Among 11 crystals that contain magnesium, one with a band gap of 3.5 eV (tolerance 0.1 eV) is sought. Candidates are calculated one after the other with WC in FLEUR. The crystal structures used here had been relaxed beforehand with r2SCAN.

For all candidates, the mean atomic mass is known in advance. The values are as follows.

| candidate | mean atomic mass (u) |
|---|---|
| CsMgF3 (cubic perovskite) | 42.8 |
| Mg3Sb2 (P-3m1) | 63.3 |
| MgPbSeS (Pmm2) | 85.6 |
| MgHg3O4 (P-4m2) | 86.3 |
| MgZnAg (Cmcm) | 65.9 |
| CaMg3Se4 (Cm) | 53.6 |
| MgCdS2 (P-3m1) | 50.2 |
| MgHf4Pt (C2/m) | 155.6 |
| CaMg2Sb2 (P-3m1) | 66.4 |
| MgPbSeS (P4/mmm) | 85.6 |
| MgH2 (Pbcn) | 8.8 |

The choice of candidates is guided by earlier results for crystals that contain magnesium, in which a higher mean atomic mass mostly came with a smaller band gap. We start with Mg3Sb2, which gives 0.2 eV. That is below the target, so we choose MgH2, whose mean atomic mass of 8.8 u is lower. It gives 3.5 eV. This crystal therefore meets the requirement, which completes the search.